### Which of the sheets that contain tellurium has the wanted electron affinity

There are 9 sheets that contain tellurium to choose from. We look for one with an electron affinity of 4.878 eV, within 0.020 eV, calculating one candidate at a time with LDA in SIESTA 5.4.2. Before these calculations, the structures were relaxed with rev-vdW-DF2. Previous calculations supply the band gap for all candidates. They are listed below.

| candidate | form | band gap (eV) |
|---|---|---|
| GeSnSb4Te8 | single layer | 0.565 |
| GeBi2Te4 | single layer | 1.004 |
| WMoTe4 | single layer | 1.113 |
| W2Te3Se | 2 layers | 0.959 |
| GaBi2SbTe6 | 2 layers | 0.239 |
| SnSb2Te4 | 2 layers | 0.361 |
| MoTe2 | 2 layers | 0.964 |
| WTeSe | 2 layers | 1.097 |
| WTe2 | 3 layers | 0.957 |

Among sheets that contain tellurium, a larger band gap has in earlier results mostly gone together with a smaller electron affinity. The search draws on this tendency. The first candidate is WMoTe4. Its electron affinity comes out as 4.001 eV. The result falls short of the target. We therefore turn to SnSb2Te4, whose band gap of 0.361 eV is smaller. Its value is 4.509 eV. Too low a result points to a crystal with a smaller band gap. The choice is GaBi2SbTe6, with 0.239 eV. It yields 4.871 eV. With this result the target is met within the tolerance. This crystal is the answer, and the search took three runs.